AgAuPt2 (P2/m): finding the biaxial strain in the (001) plane for a given volume per atom

Which biaxial strain in the (001) plane gives AgAuPt2 (P2/m) a volume per atom of 16.64 Å³, within 0.03 Å³? Runs with PET-OMat-S in UPET 0.3.1 settle this. Only -1.5, -0.75, 0, +0.75 and +1.5 % may be used as settings for the runs.

We start at 0 % and obtain 16.50 Å³.

So far the result is too low, and stretching a crystal usually gives it more volume. This points to +1.5 %, where we obtain 16.75 Å³.

A straight line through the last two runs reaches the target at about +0.84 %. The nearest available setting is +0.75 %, which gives 16.63 Å³.

That lies within the tolerance, and the search is complete after three runs.